Calculations with PBE in GPAW determine the volume per atom of 16 crystals of space group Cm, one at a time, until one comes to 20.2 Å³, within 0.7 Å³. Known values of the mean atomic mass for all candidates are given below.

```json
[
  {"candidate": "Si2GeC", "mean atomic mass (u)": 35.20},
  {"candidate": "AlGa3S6", "mean atomic mass (u)": 42.85},
  {"candidate": "Mn2PI", "mean atomic mass (u)": 66.94},
  {"candidate": "GeSn6C5", "mean atomic mass (u)": 70.41},
  {"candidate": "Al3In3Sb4P2", "mean atomic mass (u)": 81.20},
  {"candidate": "Al2InBi2As", "mean atomic mass (u)": 110.28},
  {"candidate": "MgCd3Te4", "mean atomic mass (u)": 108.99},
  {"candidate": "TaAl6Cu2Mo2", "mean atomic mass (u)": 60.17},
  {"candidate": "SiGe11", "mean atomic mass (u)": 68.92},
  {"candidate": "Mg4Te3Se", "mean atomic mass (u)": 69.87},
  {"candidate": "ZrHf2Ti2N5", "mean atomic mass (u)": 61.40},
  {"candidate": "La2Ga3Ir2Sb3", "mean atomic mass (u)": 123.67},
  {"candidate": "AlGaSbAs", "mean atomic mass (u)": 73.35},
  {"candidate": "Al2GaSbAs2", "mean atomic mass (u)": 65.88},
  {"candidate": "Ge2BiSb3Te8", "mean atomic mass (u)": 124.31},
  {"candidate": "ZnBe2Cd4HgSe8", "mean atomic mass (u)": 85.34}
]
```

The choice among crystals of space group Cm is guided by earlier results. Within crystals of space group Cm, a higher mean atomic mass mostly comes with a larger volume per atom.

MgCd3Te4 comes first and gives a volume per atom of 35.5 Å³. This is too high, so a crystal with a lower mean atomic mass is next: AlGa3S6, at 42.85 u. It gives 19.8 Å³. This is the crystal sought. The search took two runs.